Screening lanthanum-doped crystals by change in volume per atom

Search over 12 lanthanum-doped crystals for a change in volume per atom of 1.28 %, within 0.30 %. One r2SCAN calculation per candidate, run in VASP. The candidates and their distances to the site's neighbours, as found in earlier calculations, are as follows.

```
candidate	crystal structure	defect	mean distance to neighbours (Å)
BaZnSO	Cmcm	La-doped, cell of 32 atoms	2.54
BaSrZrGeO6	F-43m	La-doped, cell of 40 atoms	2.76
BaAlSi	P-6m2	La-doped, cell of 24 atoms	3.48
SrGa2	P6/mmm	La-doped, cell of 24 atoms	3.40
YRu2Si2	I4/mmm	La-doped, cell of 25 atoms	3.25
BaF2	fluorite	La-doped, cell of 24 atoms	2.44
Sr2ZrTiO6	I4/m	La-doped, cell of 40 atoms	2.80
YMg	CsCl type	La-doped, cell of 32 atoms	3.35
HfO2	Pca2_1	La-doped, cell of 24 atoms	2.42
ZrHf2SnO8	Pmmm	La-doped, cell of 24 atoms	2.31
HfSiC2	R3m	La-doped, cell of 28 atoms	2.38
Ti	hcp	La-doped, cell of 36 atoms	3.02
```

Among lanthanum-doped crystals, a larger distance to the site's neighbours has mostly gone with a smaller change in volume per atom in earlier results. The search uses this to pick candidates.

1. Run 1, La-doped HfO2: 5.65 %.
2. Too high. La-doped YRu2Si2, whose distance to the site's neighbours is 3.25 Å, is larger in distance to the site's neighbours and gives 1.44 %.

The result is close enough to 1.28 %, and the search ends with this crystal.